Picking, from crystals that contain hafnium, a crystal with a chosen volume per atom

Among 14 crystals that contain hafnium, we search for one with a volume per atom of 11.7 Å³ within 0.3 Å³, calculating each candidate separately with MACE-MPA-0 in MACE 0.3.16. Already available for each candidate is its mean atomic mass, as listed here.

```json
[
  {"candidate": "HfGa2Co2", "structure": "I4/mmm", "mean atomic mass (u)": 87.16},
  {"candidate": "ZrHfMo2N4", "structure": "P4/mmm", "mean atomic mass (u)": 64.71},
  {"candidate": "Hf3Ti3Al2Au", "structure": "Amm2", "mean atomic mass (u)": 103.33},
  {"candidate": "Zr2HfSiO8", "structure": "Pmm2", "mean atomic mass (u)": 43.08},
  {"candidate": "CaHfSi2", "structure": "Amm2", "mean atomic mass (u)": 68.68},
  {"candidate": "HfGe2Sn", "structure": "R3m", "mean atomic mass (u)": 110.61},
  {"candidate": "Hf3MoSi4", "structure": "Pm", "mean atomic mass (u)": 92.97},
  {"candidate": "Zr3Hf2C5", "structure": "R-3m", "mean atomic mass (u)": 69.07},
  {"candidate": "BaHfAl2O6", "structure": "R32", "mean atomic mass (u)": 46.58},
  {"candidate": "ZrHf2TiO8", "structure": "P-42m", "mean atomic mass (u)": 52.01},
  {"candidate": "Hf4SiGeSn2O16", "structure": "Pmmm", "mean atomic mass (u)": 54.50},
  {"candidate": "Sr3Zr2HfO9", "structure": "P-3m1", "mean atomic mass (u)": 51.19},
  {"candidate": "HfTaSiC", "structure": "R3m", "mean atomic mass (u)": 99.88},
  {"candidate": "Hf4NbC5", "structure": "I4/mmm", "mean atomic mass (u)": 86.69}
]
```

Since earlier results for crystals that contain hafnium show that a higher mean atomic mass mostly comes with a larger volume per atom, the mean atomic mass serves as a guide.

A first calculation on HfGa2Co2 returns 14.7 Å³. To bring the value down, Zr3Hf2C5 is calculated (mean atomic mass 69.07 u, lower): 13.0 Å³. Drawing a straight line through the last two points suggests a mean atomic mass of roughly 55.24 u. We take Hf4SiGeSn2O16, with 54.50 u, and obtain 11.7 Å³. With this crystal the search ends after three runs.